Finding among crystals that contain calcium a crystal with a target formation energy

Using SevenNet-0+D3(BJ) in SevenNet 0.13.0, we calculated the formation energy of one candidate at a time, looking among 8 crystals that contain calcium for a value of -1.82 eV/atom within 0.08 eV/atom. From earlier calculations, the volume per atom was available for all candidates, as shown here.

```
candidate,structure,volume per atom (Å³)
Ca2HN,P-3m1,15.9
SrCa2SnF8,P4mm,15.3
Sr3Ca2O5,C2/m,15.8
Ca2ScTaO6,P4/mmm,12.9
Ca12Bi2Sb3PO3,Fmm2,24.6
CaHfTiPbO6,Pm,13.2
SrCa2Zr2Nb2O12,R-3m,14.2
CaWS4,I4_1/a,23.3
```

For crystals that contain calcium, earlier results indicated that a larger volume per atom mostly went with a higher formation energy. We used this to choose among the candidates. We began with Ca2HN and obtained -0.88 eV/atom. The last value exceeded the target, so Ca2ScTaO6, with its smaller volume per atom of 12.9 Å³, was calculated next, giving -3.18 eV/atom. Treating the last two results as lying on a straight line suggested a volume per atom of about 14.7 Å³, so SrCa2Zr2Nb2O12, with 14.2 Å³, was calculated next, yielding -2.99 eV/atom. The value lay below the target, so the search moved to a larger volume per atom. For Sr3Ca2O5, with 15.8 Å³, the calculation gave -2.97 eV/atom. The search was closed after four runs. Based on what had been computed and on the rule that steered the choice of candidates, a volume per atom between 15.8 Å³ and 15.9 Å³ was expected for the wanted crystal. No untried candidate fell between those bounds. The result nearest to the goal was -0.88 eV/atom, obtained for Ca2HN.